This search seeks the strain along [1-100] under uniaxial stress for which the volume per atom of ZrSiC2 (P3m1) equals 13.590 Å³ within 0.010 Å³. All runs are PBE calculations in SIESTA 5.4.2. Only the settings 0, +1, +2 and +3 % are available for calculation.

Run 1 is at +3 % and gives 13.806 Å³. The search has so far given a value that is too high. We used the fact that stretching a crystal usually gives it more volume to choose the next setting. That setting is +2 %. The result is 13.733 Å³. From a straight line through the last two results, the target lies at about 0.0 %. The next run is at 0 % and gives 13.591 Å³. This is within the tolerance. The search is complete.